We want to find the share of W replaced by Nb at which WSeS (single layer) has a work function of 5.662 eV, give or take 0.010 eV. The runs use PBEsol in Quantum ESPRESSO 7.5. The set of settings that can be run is fixed to 25, 50, 75 and 100 %.

Our first setting is 75 %, which gives 5.706 eV. We are above the target, but one run does not give us a slope. At 25 %, the next run gives 5.573 eV. Drawing a straight line through the last two points puts the target near 58 %. We run at 50 %, the closest setting we can use, and get 5.658 eV. This is within the tolerance of the target, so the search stops here.

The runs described above are collected below in the order they were made.

| share replaced (%) | work function (eV) |
|---|---|
| 75 | 5.706 |
| 25 | 5.573 |
| 50 | 5.658 |